Which of 8 crystals that contain lithium has a band gap of 4.770 eV, within 0.200 eV? The band gap is calculated for one candidate at a time with PBEsol in Quantum ESPRESSO 7.5.

The table below lists the formation energy of the candidates, as obtained in earlier calculations.

```
candidate     structure  formation energy (eV/atom)
Li2VSbO6            R-3                     -1.9749
Li2HfO3            C2/m                     -2.8594
LiNbCl6             R-3                     -1.4537
Li5TiAs2N        P4/mmm                     -0.7595
LiI            wurtzite                     -1.3716
Li7TiO6              R3                     -2.0903
Li2TaVS6             R3                     -0.9089
LiAlSi     half-Heusler                     -0.2161
```

Among crystals that contain lithium, a higher formation energy has mostly gone together with a smaller band gap in earlier results, and the choice of candidates is guided by this.

1. A first calculation for LiAlSi yields 0.000 eV.
2. Because this is too low, the search moves to Li7TiO6, a crystal with a lower formation energy of -2.0903 eV/atom. Its result is 0.000 eV.
3. The result lies below the target. Moving to a lower formation energy, we calculate Li2HfO3 (formation energy -2.8594 eV/atom) and find 4.712 eV.

No further crystals need to be examined, since this one meets the target within the tolerance.